The question now is at which biaxial strain in the (001) plane the mean nearest-neighbour distance of Al3CoNi2 (P4/mmm) reaches 2.483 Å, to within 0.001 Å. I answer it with CHGNet 0.3.0 calculations in the chgnet package. My calculations are limited to the following settings: -1, 0, +1 and +2 %.

To start, I take 0 % and get 2.479 Å. So far the result is too low, and I know that stretching a crystal usually moves its atoms apart. That points me to +2 %. It gives 2.490 Å. A linear estimate based on the last two runs points to about +0.7 %. At +1 %, the nearest available setting, the result is 2.483 Å. This is close enough to the target of 2.483 Å, and the search ends after three runs.

For reference, here are all of these runs in the order I carried them out.

\begin{tabular}{lr}
\hline
strain (\%) & mean nearest-neighbour distance (Å) \\
\hline
0 & 2.479 \\
2 & 2.490 \\
1 & 2.483 \\
\hline
\end{tabular}